Which of the crystals of four elements has the wanted effective electron mass

Among 10 crystals of four elements, we look for an effective electron mass of 2.5 mₑ with a tolerance of 0.1 mₑ. The effective electron mass of each candidate is calculated with vdW-DF2 in SIESTA, one at a time. The structures used here are not relaxed with the same method. They were relaxed earlier with r2SCAN. The following table gives the band gap of the candidates, taken from earlier calculations.

| candidate | band gap (eV) |
|---|---|
| Lu2TaNbO8 (P2) | 3.490 |
| Ba3ZrHf2O9 (P4/mmm) | 3.365 |
| K2NbSbO6 (Amm2) | 0.508 |
| Mg3Zn4CdO8 (Pm) | 1.715 |
| ScAlIn2N4 (Cm) | 1.625 |
| NaLiNb2O6 (R3) | 3.263 |
| YScIn2N4 (Cm) | 1.117 |
| Y2ScAg3O6 (C2/m) | 2.514 |
| ZrHfTi2O8 (C2/m) | 2.182 |
| Sc2TaNbO8 (I-4) | 3.325 |

Among crystals of four elements, a larger band gap mostly goes with a larger effective electron mass, as earlier results show. We use this to choose among the candidates. The first candidate is ZrHfTi2O8. Its effective electron mass comes out as 1.2 mₑ. Too low. Following the rule of thumb, we pick Sc2TaNbO8, with a larger band gap of 3.325 eV. The result is 2.5 mₑ. This result is within the tolerance, so this is the crystal being sought.